**Search among films with (001) faces for a target electron affinity**

Which of 9 films with (001) faces has an electron affinity of 4.529 eV, within 0.100 eV? Candidates were calculated one at a time with HSE06@PBE in GPAW. The crystal structures had been relaxed with PBE beforehand.

The table below lists the band gap of each candidate, taken from earlier calculations.

```
candidate      crystal structure                     film  band gap (eV)
PbSe(001)              rock salt                   15.5 Å            1.1
KI(001)                rock salt                   18.0 Å            4.8
SiO2(001)                 rutile                    4.0 Å            3.8
ZrGeSeO3(001)                  –  11 Å, Se at the surface            1.2
NaF(001)               rock salt                    4.7 Å            7.5
MgH2(001)                 rutile                   15.0 Å            4.5
SiGeO4(001)               P2_1/c                    9.4 Å            4.4
ZnSn2O5(001)                Cmcm                   10.4 Å            2.2
CaZnF4(001)               I4_1/a                   11.2 Å            7.3
```

Previous results for films with (001) faces indicated that the electron affinity mostly fell as the band gap rose, those with a larger band gap having a smaller electron affinity. The search followed this.

First, ZnSn2O5(001) was calculated: 5.801 eV. Since the value exceeded the target, SiO2(001), with its larger band gap of 3.8 eV, was taken next, giving 4.592 eV. That result was within the tolerance, and the search among the crystals ended with this one.